We searched 8 crystals of three elements for a crystal whose minimum direct gap equals 1.4 eV to within 0.1 eV, calculating one candidate at a time with rSCAN in GPAW.

The table below gives the mean nearest-neighbour distance for each candidate, as obtained in previous calculations.

```
candidate         structure  mean nearest-neighbour distance (Å)
HfRhBi         half-Heusler                                2.765
ScAgF4                 R-3m                                2.144
AlGa2As3              I-4m2                                2.457
Na2PdC2               P-3m1                                1.947
InTlTe2              I4/mcm                                3.028
SnSiO4                 Cmmm                                1.835
SrTiO3     cubic perovskite                                2.116
Mg3SbN                Pm-3m                                2.352
```

Among crystals of three elements, earlier results showed that the minimum direct gap was mostly smaller where the mean nearest-neighbour distance was larger, and candidates were chosen accordingly. A first calculation for HfRhBi yielded a minimum direct gap of 0.6 eV. The result was too low, so a crystal with a smaller mean nearest-neighbour distance was chosen next: AlGa2As3, with a mean nearest-neighbour distance of 2.457 Å. It gave 1.4 eV. This value agreed with the target of 1.4 eV within the tolerance, and the crystal was taken as the one sought.